We sought the crystal among 10 crystals of space group R3m whose effective electron mass is 0.228 mₑ, within 0.020 mₑ. The effective electron mass was calculated for one candidate at a time with PBEsol in the unnamed code. Previous calculations give the minimum direct gap of all candidates. They are summarised in the table that follows.

```
candidate   minimum direct gap (eV)
Mg2Zn3SeS4                    1.665
NaHO                          3.403
AlGaSbAs                      0.390
Ga7As5P2                      0.710
ZrHfSn2O6                     2.668
Mg4CdS5                       2.223
Sc2Al2InN5                    1.643
Ga3B2P5                       0.634
TiSnPb2O6                     2.668
Al3GaInN5                     1.086
```

The search is guided by a trend seen in earlier results for crystals of space group R3m. In these, a larger minimum direct gap is mostly accompanied by a larger effective electron mass. We started with TiSnPb2O6, which gave 0.844 mₑ. With the result above the target, we turned to AlGaSbAs, whose minimum direct gap of 0.390 eV is smaller. It yielded 0.080 mₑ. Drawing a straight line through the last two results gives a minimum direct gap of about 0.831 eV for the target. We chose Ga7As5P2, at 0.710 eV, and obtained 0.050 mₑ. With Ga7As5P2, the result moved away from the target. This shows that the minimum direct gap is not the whole story. Since the value was below the target, we chose a crystal with a larger minimum direct gap. The choice was Sc2Al2InN5, at 1.643 eV, which gave 0.459 mₑ. A linear estimate from the last two results places the target near a minimum direct gap of 1.116 eV. The closest remaining candidate is Al3GaInN5 (1.086 eV), which gave 0.226 mₑ. It is therefore the crystal that was looked for. The search required five runs.